The aim of this numerical experiment is to find, among 16 crystals of three elements, one whose Debye temperature is 549 K within 20 K. The Debye temperature is calculated with PBEsol in VASP, one candidate at a time.

Earlier calculations provide the mean nearest-neighbour distance for every candidate, and these values are collected in the table below.

```
candidate          mean nearest-neighbour distance (Å)
ThCs2F6 (P-62m)                                  2.475
K2PtI4 (P4/mmm)                                  2.896
Li4HI3 (Pm-3m)                                   2.851
ZrWC2 (P-6m2)                                    2.233
Y2ZnS4 (spinel)                                  2.467
TiSiN2 (R-3m)                                    1.975
Si2Ge3Sn (Imm2)                                  2.429
ZnGeN2 (R-3m)                                    2.078
AlRu2Si (P4/mmm)                                 2.539
Ba3SnO (Pm-3m)                                   2.917
SrNi2O6 (P-31m)                                  1.901
LuTiRu2 (Heusler)                                2.740
SrTiO3 (P4/mbm)                                  2.107
In4Sb3N (P-43m)                                  2.461
Ti2Si3C5 (R3m)                                   1.924
RbNa3Br4 (Pm-3m)                                 3.130
```

The choice of candidate follows a trend seen in earlier results for crystals of three elements: where the mean nearest-neighbour distance is larger, the Debye temperature is mostly lower. As the first candidate we take ZnGeN2. Its Debye temperature comes out at 590 K. Because the last result is too high, we move to ZrWC2, whose mean nearest-neighbour distance of 2.233 Å is larger. The calculation yields 560 K. This lies within the tolerance around the target of 549 K, so this crystal is the one sought, found after two runs.